Using PBE+D3(BJ) in CP2K 2026.2, we calculate the band gap of PbI2 (single layer) at several values of the biaxial strain in its plane until it reaches 2.52 eV, within 0.01 eV. Calculations are available only at -1, 0, +1 and +2 %, so the answer has to be chosen from among these settings.

We begin at 0 % and obtain 2.61 eV. This is too high, and with a single run it is not clear which way to go, so a second run is made at +2 %. It gives 2.53 eV. Since this lies within the tolerance of the target value, we stop here, having made two runs in total.